## Li3TlTe3 (Pm-3m): finding the right share of Te replaced by Se for a target volume per atom

This search looks for the share of Te replaced by Se that brings the volume per atom of Li3TlTe3 (Pm-3m) to 29.0 Å³ (tolerance 0.3 Å³). Calculations use PET-MAD-S 1.6 in UPET 0.3.1. The available settings are limited to 0, 33.3, 66.7 and 100 %, and the answer must be sought among these.

We started at 66.7 % and got 26.7 Å³.

Below target. A second run at 33.3 % should show the direction. It gives 28.8 Å³. Close enough to 29.0 Å³, so we're done.